### Locating a target value of formation energy among crystals of space group F222

Which of 8 crystals of space group F222 has a formation energy of −0.39 eV/atom within 0.01 eV/atom? To answer this, candidates were calculated one after another using r2SCAN as implemented in the unnamed plane-wave code.

The table below lists the candidates together with their mean atomic mass, which is known in advance.

| candidate | mean atomic mass (u) |
|---|---|
| HfSiGe | 93.1 |
| Si3GeSn2 | 65.7 |
| TiWSi4 | 57.3 |
| TiWSi2Ge2 | 72.2 |
| TiVGe4 | 64.9 |
| ZrTiSi4 | 41.9 |
| TiSiGe | 49.5 |
| ZrSiGe | 64.0 |

Previous results for crystals of space group F222 show a general tendency for the formation energy to be higher when the mean atomic mass is higher, and candidates were chosen with this in mind.

We began with Si3GeSn2, obtaining a formation energy of 0.44 eV/atom. The value lies above the target. The next candidate, ZrTiSi4, has a lower mean atomic mass of 41.9 u and yields −0.49 eV/atom. From the last two results, a linear estimate gives a mean atomic mass of approximately 44.5 u. Among the candidates not yet calculated, TiSiGe (49.5 u) is nearest, and its value is −0.44 eV/atom. Joining the last two points by a straight line suggests a mean atomic mass of roughly 57.1 u. We therefore calculated TiWSi4 (57.3 u), the closest of those left, obtaining −0.40 eV/atom. This crystal is therefore the one sought, and the search ends here.